Calculations with the unnamed plane-wave code, using PBEsol, are employed to determine the thickness of a film with (100) faces at which the mean nearest-neighbour distance of Mg2AlAgS4 (I-42m) equals 2.291 Å to within 0.002 Å. Calculations are, however, available only at 5.7, 8.5, 11.3 and 14.2 Å, so the answer must be drawn from these settings alone.

The calculation at 14.2 Å returns 2.307 Å.

8.5 Å is taken next, because the first run, made at the outermost setting, returned a value that was too high and so left only one direction open. The value at 8.5 Å is 2.290 Å.

The target of 2.291 Å is thereby met to within the tolerance, and the search stops here.